Biaxial strain in the (001) plane as a control parameter for the band gap of NaCl (rock salt)

Calculations with G0W0@PBE in VASP 6.6.1 are used to locate the biaxial strain in the (001) plane at which NaCl (rock salt) has a band gap of 8.158 eV, within 0.009 eV. All calculations start from structures relaxed beforehand with PBEsol. Calculations are available only at -1.5, -0.75, 0, +0.75 and +1.5 %.

A first calculation at 0 % yields 8.087 eV. The value falls short of the target, but one run alone does not reveal the direction to go. A second run at +1.5 % gives 7.985 eV.

A linear estimate from the last two runs places the target near -1.04 %. The closest setting that can be used is -0.75 %, and it yields 8.128 eV. A straight line through the previous two results crosses the target at about -1.22 %. Taking the nearest available setting, -1.5 %, yields 8.164 eV. This satisfies the tolerance around the target 8.158 eV, and the search concludes after four runs.

All runs described in this section are collected in the following table, in the order in which they were performed.

| strain (%) | band gap (eV) |
|---|---|
| 0 | 8.087 |
| 1.5 | 7.985 |
| -0.75 | 8.128 |
| -1.5 | 8.164 |